### Finding the strain along [010] under uniaxial stress at which Ta2O5 (Cmmm) reaches the wanted band gap

To see where the band gap of Ta2O5 (Cmmm) comes to 2.12 eV within 0.01 eV, I varied the strain along [010] under uniaxial stress and calculated each case with PBEsol in GPAW. Any run I do has to be at one of -1.5, -0.75, 0, +0.75 and +1.5 %, as no other settings are possible.

I started at 0 % and got 2.10 eV. This was too low. To see which way the value moves, I ran +1.5 % as well and got 2.15 eV. The last two runs, joined by a straight line, point to about +0.60 %. I went with +0.75 %, the closest I could do, which gave 2.13 eV. That falls within the tolerance, so I did not need further runs. It took three runs in all.